Calculations with PBEsol in VASP 6.6.1 are used to find the biaxial strain in the (001) plane at which the mean nearest-neighbour distance of AgP2 (P2_1/c) comes to 2.277 Å, to within 0.001 Å. Calculations are available only at -2, -1, 0, +1 and +2 %.

Initially, a run is made at 0 %. It returns 2.282 Å. Because stretching a crystal usually moves its atoms apart, a value that is too high points to -1 % as the next setting. This run gives 2.277 Å. This satisfies the tolerance. The search therefore ends, having required two runs in total.